We searched 11 crystals that contain gallium for one with a formation energy of −0.5475 eV/atom, within 0.0400 eV/atom. Each candidate was calculated in turn with LAK in VASP 6.6.1. The table lists the mean atomic mass of each candidate, which was already known.

```
candidate           mean atomic mass (u)
Ga4Sb3P (P-43m)                       84
Al3Ga2Sb4As (Cm)                      78
Ga2InB2As5 (I-4m2)                    65
Ga3AlN4 (Cm)                          37
ScGaO3 (R3m)                          33
Al2GaB3N6 (P31m)                      20
ScGaIn4N6 (P3)                        55
Al2Ga3InN6 (P31m)                     38
YGaN2 (P-4m2)                         47
GaAl3N4 (P-43m)                       26
YScGaN3 (Imm2)                        41
```

Earlier results for crystals that contain gallium show that those with a higher mean atomic mass mostly have a higher formation energy. We used this to guide the choice. We began with Ga3AlN4, which gives −0.9198 eV/atom. The value is too low. The next candidate, YGaN2, has a higher mean atomic mass of 47 u and gives −0.9779 eV/atom. YGaN2 does not follow the rule of thumb, since its result lies further from the target. The mean atomic mass is not the only factor. To raise the result, we chose Ga2InB2As5, whose mean atomic mass is higher (65 u). This gives −0.0633 eV/atom. A straight line through the last two results puts the target at a mean atomic mass of about 55 u. Of the remaining candidates, ScGaIn4N6 comes nearest (55 u). It gives −0.5316 eV/atom. This crystal meets the target of −0.5475 eV/atom, and the search ends.